At which biaxial strain in the (001) plane does the volume per atom of V3B2 (P4/mbm) reach 9.63 Å³, within 0.02 Å³? We answer this with PBEsol calculations in VASP. The available settings are -1.6, -0.8, 0, +0.8 and +1.6 %, and no others can be used for a run.

The first run, at -0.8 %, gives 9.52 Å³.

The value so far is too low. Since stretching a crystal usually gives it more volume, the next run uses 0 %, which gives 9.63 Å³.

With this, we are within the tolerance of the target, and no further runs are needed.